## Finding the strain along [010] under uniaxial stress that gives Sn2OF5 (C2/m) the wanted density

At which strain along [010] under uniaxial stress does the density of Sn2OF5 (C2/m) reach 4.963 g/cm³, within 0.007 g/cm³? I ran PBEsol calculations in VASP 6.6.1 to find out. The runs are limited to the following settings: -2.4, -1.2, 0, +1.2 and +2.4 %.

Starting point 0 %, result 5.027 g/cm³. The value so far is too high. Since stretching a crystal usually lowers its density, the next run goes to +1.2 %, which gives 4.994 g/cm³.

A straight line through the last two runs reaches the target at about +2.3 %. The nearest available setting is +2.4 %, which gives 4.958 g/cm³. That is within the tolerance, so the search stops here.

Below is the full list of runs, in the order I made them.

```
strain (%)  density (g/cm³)
0                     5.027
1.2                   4.994
2.4                   4.958
```